I am searching for the pressure that brings the volume per atom of TaNbC2 (P-6) to 12.11 Å³, within 0.02 Å³. Each run is a PBE calculation in GPAW 26.7.0. My runs have to be done at one of 0, 2, 4 and 8 GPa.

Run 1 at 0 GPa: 12.20 Å³. Result is too high. From physics, pressure lowers the volume per atom. Next I ran 4 GPa, and it gave 12.01 Å³. A straight line through the last two runs reaches the target at about 1.9 GPa. The nearest setting available is 2 GPa, which gives 12.10 Å³. Close enough to 12.11 Å³. Search done.